The aim is to find which of 13 crystals of space group P2_1/m has a density of 3.40 g/cm³, within 0.20 g/cm³. The density is calculated for one candidate at a time with PBE in VASP.

Each candidate's mean atomic mass is known in advance and is given in the following table.

| candidate | mean atomic mass (u) |
|---|---|
| NaBe4 | 11.81 |
| Sn2PbO3 | 82.10 |
| VAl2N3 | 24.49 |
| Cu2Mo | 74.35 |
| Sn | 118.71 |
| Al3BiO3 | 48.27 |
| SnPbO2 | 89.48 |
| PtICl | 119.14 |
| ZrNbTe3 | 113.39 |
| PtMoGe4 | 96.92 |
| Na2SrO2 | 33.12 |
| Si | 28.09 |
| Si2Ge | 42.93 |

For crystals of space group P2_1/m, earlier results show that a higher mean atomic mass mostly goes with a higher density, and the choice of candidates followed this trend. We start with NaBe4, which gives a density of 1.54 g/cm³. Because this is too low, we move to a higher mean atomic mass and calculate Al3BiO3, whose mean atomic mass is 48.27 u. This gives 4.48 g/cm³. A straight line through the last two results suggests a mean atomic mass near 34.88 u. Of those remaining, Na2SrO2 (33.12 u) is closest, and it gives 3.52 g/cm³. This crystal is therefore the one the search was looking for.